**Determination of the biaxial strain in the (100) plane that yields a target maximum zone-centre phonon frequency without LO shift in Ga2SbAs (P-4m2)**

This section determines the biaxial strain in the (100) plane at which the maximum zone-centre phonon frequency without LO shift of Ga2SbAs (P-4m2) equals 234.8 cm⁻¹ to within 0.7 cm⁻¹, using PET-OMat-S calculations in UPET. The set of settings at which runs are possible is limited to -1.6, -0.8, 0, +0.8 and +1.6 %.

At 0 %, the first calculation yields 230.8 cm⁻¹. The value falls short of the target. Since one run does not indicate the direction of change, a second calculation is made at -1.6 %. It gives 239.8 cm⁻¹. A straight line through the last two runs reaches the target at about -0.71 %. The nearest available setting, -0.8 %, gives 234.9 cm⁻¹. Since this is within the tolerance, the search terminates here, having required three runs.